Goal: a minimum direct gap of 2.935 eV (within 0.006 eV) for Mg3CdO4 (Pm-3m), reached by changing the biaxial strain in the (111) plane. Calculations were done with PBE in GPAW. Calculations could be set up at -1.5, -1, -0.5 and 0 % and at no other settings.

Starting at -1 %, we obtained 3.013 eV.

Because the value was too high and one run gave no direction, we made a second run at -0.5 %. It came out at 2.975 eV.

A linear estimate from the last two runs gave about +0.03 %. At 0 %, the nearest available setting, the result was 2.936 eV.

That result met the target of 2.935 eV, and no further runs were made.